**Finding the strain along [001] under uniaxial stress that gives Co3PtSi2Ge2 (Pm) a chosen mean nearest-neighbour distance**

The aim is to find the strain along [001] under uniaxial stress at which Co3PtSi2Ge2 (Pm) has a mean nearest-neighbour distance of 2.3141 Å, within 0.0005 Å. The runs use PBEsol in VASP. The possible settings are -2, -1, 0, +1 and +2 %. Values between them were not calculated.

The first run is made at 0 %. The result is 2.3164 Å. So far the value was too high. The search moved to −2 % because stretching a crystal usually moves its atoms apart. This run gave 2.3111 Å. A linear estimate from the last two runs puts the target near −0.9 %. The closest setting is −1 %, which gives 2.3140 Å. The value is within the tolerance of the target, so the search stopped.